## Searching crystals that contain hafnium for a target longitudinal speed of sound

Using VASP at the PBEsol level, we looked for a crystal among 13 crystals that contain hafnium whose longitudinal speed of sound is 4.8 km/s, within 0.2 km/s, one calculation at a time.

The mean nearest-neighbour distance of each candidate is already known from earlier calculations:

```json
[
  {"candidate": "HfOs", "structure": "CsCl type", "mean nearest-neighbour distance (Å)": 2.79},
  {"candidate": "Zr2Hf2CN3", "structure": "P-3m1", "mean nearest-neighbour distance (Å)": 2.27},
  {"candidate": "Hf2SiSnO8", "structure": "I-4m2", "mean nearest-neighbour distance (Å)": 1.84},
  {"candidate": "HfZn2O4", "structure": "spinel", "mean nearest-neighbour distance (Å)": 2.00},
  {"candidate": "HfTi2VN4", "structure": "Pmm2", "mean nearest-neighbour distance (Å)": 2.11},
  {"candidate": "HfS2", "structure": "Pca2_1", "mean nearest-neighbour distance (Å)": 2.50},
  {"candidate": "Hf3Be", "structure": "P6_3/mmc", "mean nearest-neighbour distance (Å)": 2.87},
  {"candidate": "ZrHfN2", "structure": "Pmmn", "mean nearest-neighbour distance (Å)": 2.25},
  {"candidate": "Hf2NbCN2", "structure": "P3m1", "mean nearest-neighbour distance (Å)": 2.22},
  {"candidate": "HfTaSi", "structure": "Ima2", "mean nearest-neighbour distance (Å)": 2.64},
  {"candidate": "HfSiGe2O8", "structure": "Cmmm", "mean nearest-neighbour distance (Å)": 1.86},
  {"candidate": "ZrHfTi2N4", "structure": "Pmm2", "mean nearest-neighbour distance (Å)": 2.17},
  {"candidate": "ZrHf", "structure": "R-3m", "mean nearest-neighbour distance (Å)": 3.14}
]
```

For crystals that contain hafnium, earlier results show that a larger mean nearest-neighbour distance mostly goes with a lower longitudinal speed of sound. The choice of candidate follows this.

We began with HfZn2O4, which gives 5.5 km/s. Above the target, hence a larger mean nearest-neighbour distance: ZrHfTi2N4, with 2.17 Å, gives 7.6 km/s. For ZrHfTi2N4 the value went the wrong way despite the rule of thumb, which shows that the mean nearest-neighbour distance does not decide everything. We carried on. Since the result is above the target, I picked a crystal with a larger mean nearest-neighbour distance: HfOs, at 2.79 Å. It gives 4.8 km/s. This crystal matches the target of 4.8 km/s, and the search stops.